### Adjusting biaxial strain in the (001) plane to reach a chosen strain normal to the plane in Sn (diamond)

Target: a strain normal to the plane of −1.0 % for Sn (diamond), within 0.2 %. To get there, the biaxial strain in the (001) plane is changed and each run is calculated in UPET with PET-OMat-S. Calculations are limited to -1.5, -0.75, +0.75 and +1.5 %.

The first setting tried is −0.75 %, which gives 0.8 %. Current value too high. As a crystal that is stretched in a plane usually gets thinner across it, +1.5 % is the setting to try now. It gives −1.6 %. Straight-line estimate: +0.94 %. The run at +0.75 %, nearest to it, yields −0.9 %. This meets the target of −1.0 %. Search ends.

In the order they were carried out, the runs were as follows.

```
strain (%)  normal strain (%)
−0.75                     0.8
1.5                      −1.6
0.75                     −0.9
```